Search over strain along [001] under uniaxial stress for a target mean nearest-neighbour distance in HfCo2 (cubic Laves)

The question for this part of the work was at what strain along [001] under uniaxial stress the mean nearest-neighbour distance of HfCo2 (cubic Laves) comes to 2.5700 Å, within 0.0010 Å. We answered it with PBE calculations in GPAW 26.7.0. Only the settings 0, +1, +2 and +3 % were available for runs, and no values between them have been computed.

At +2 %, the first calculation returned 2.5636 Å.

The result lay too low. To learn which way to move, we ran a second calculation at +1 %, giving 2.5702 Å.

This lies within the tolerance, so the search ended here after two runs.